### Control of lattice parameter a in NaIn2AgS4 (C2/m) by pressure

We seek the pressure for which the calculated lattice parameter a of NaIn2AgS4 (C2/m) equals 14.525 Å within 0.006 Å. All runs use PBEsol in GPAW. The admissible settings are 0, 1, 2 and 3 GPa, and no values between them are computed.

A first calculation at 0 GPa gives 14.550 Å.
Result so far: too high. Physical basis for the next step: pressure usually shortens the lattice parameters. Next setting: 2 GPa, giving 14.477 Å.
The last two results, joined by a straight line, meet the target at about 0.7 GPa. At 1 GPa, the available setting closest to this, the result is 14.521 Å.
The result lies within the tolerance of the target value, and the search stops after three runs.